# A target formation energy among crystals that contain bismuth

Among 10 crystals that contain bismuth, which one has a formation energy of -0.33 eV/atom? The tolerance is 0.08 eV/atom. Candidates are calculated one after another with optB88-vdW in SIESTA 5.4.2. For each candidate, the volume per atom is already available from earlier calculations. These values are collected in the following table.

| candidate | structure | volume per atom (Å³) |
|---|---|---|
| Ge2BiSb3Se8 | C222 | 27.8 |
| Ni2Bi2Se3S3 | R3 | 23.2 |
| GaBiTeSe2 | Cm | 31.3 |
| Ag3Bi | Cu3Au type | 21.2 |
| BaSrNbBiO6 | I-4 | 15.6 |
| K4BiSbO5 | Amm2 | 22.0 |
| CaMgBiF | P4/nmm | 22.5 |
| CaZnBiF | P4/nmm | 21.0 |
| LiBiO3 | R-3 | 13.1 |
| GaInBi2 | P3m1 | 37.0 |

Within crystals that contain bismuth, the volumes per atom and formation energies from earlier results mostly rise together. A larger volume per atom thus points to a higher formation energy. This guides which candidate is tried next.

The search begins with GaInBi2, which gives a formation energy of 0.04 eV/atom. The result exceeds the target. So we choose GaBiTeSe2, whose volume per atom is smaller at 31.3 Å³. Its result is -0.38 eV/atom. This crystal meets the requirement. The search ends after two runs.